Using Quantum ESPRESSO at the LDA level, we search for the share of C replaced by N that brings the lattice parameter a of TiC (rock salt) to 4.224 Å within 0.004 Å. The accessible settings are limited to 0, 25, 50, 75 and 100 %.

A first calculation at 100 % returns 4.174 Å. Starting from the outermost setting produced a result that was too low. This leaves one side of the range, and 75 % is tried next, giving 4.194 Å.

Since the previous step did not go far enough, 25 % is tried and returns 4.238 Å. The linear estimate from the last two runs is about 41 %. At 50 %, nearest to it, the result is 4.216 Å. Although the target of 4.224 Å falls between the results for 25 % and 50 %, neither neighbouring setting is within the tolerance. The nearest result, 4.216 Å, comes from 50 %. Interpolating linearly gives an estimate of about 41 %.